The in-plane stress of MgZn3O4 (P3m1) is to be brought to 4.281 GPa, within 0.500 GPa, by adjusting the biaxial strain in the (0001) plane. Each setting is calculated with PET-OMAD-S using UPET 0.3.1. Calculations are available only at the following settings: -2.4, -1.2, +1.2 and +2.4 %.

At −1.2 %, the first run yields −2.710 GPa.

As the result to date is too low, and because more stretching needs more tensile stress, the search moves to +1.2 %. This gives 2.419 GPa.

A linear estimate based on the last two runs gives about +2.1 %. Taking the nearest available setting, +2.4 %, the result is 4.545 GPa.

That is close enough to 4.281 GPa, and no further runs are made. In total three runs were needed.